Identifying a crystal among crystals of space group P-6m2 that contain oxygen with a required elastic constant C33

Which of 12 crystals of space group P-6m2 that contain oxygen has an elastic constant C33 of 204.5 GPa, within 5.0 GPa? The elastic constant C33 is calculated for one candidate at a time with PET-OMat-S in UPET.

For each candidate, the mean nearest-neighbour distance has already been calculated. These values are as follows.

\begin{tabular}{lr}
\hline
candidate & mean nearest-neighbour distance (Å) \\
\hline
MnGa2GeO6 & 1.930 \\
Li2VZnO4 & 1.929 \\
MgZrCu2O4 & 2.069 \\
MgHfCu2O4 & 2.060 \\
Y2MnFeO6 & 2.023 \\
LaLuO3 & 2.298 \\
YGaIn2O6 & 2.105 \\
MnIn2FeO6 & 2.027 \\
Li2TaZnO4 & 1.963 \\
MgTiCu2O4 & 2.019 \\
Li2NbZnO4 & 1.968 \\
MnGa2SiO6 & 1.862 \\
\hline
\end{tabular}

Among crystals of space group P-6m2 that contain oxygen, a larger mean nearest-neighbour distance has in earlier results mostly gone together with a higher elastic constant C33. The search makes use of this tendency. The search starts with MgHfCu2O4, and the result is 211.4 GPa. Being too high, the last result points to a smaller mean nearest-neighbour distance. Y2MnFeO6, with 2.023 Å, is calculated next and gives 231.2 GPa. For Y2MnFeO6, the result departs from the target despite the trend, which indicates that factors other than mean nearest-neighbour distance play a part. The search goes on. Since the value exceeds the target, the next candidate has a smaller mean nearest-neighbour distance. This is Li2NbZnO4 (1.968 Å), which yields 176.1 GPa. Drawing a straight line through the last two points gives a mean nearest-neighbour distance of approximately 1.996 Å. Among the candidates not yet calculated, MgTiCu2O4 (2.019 Å) is nearest, and it gives 208.8 GPa. This crystal therefore meets the requirement, and the search concludes after four runs.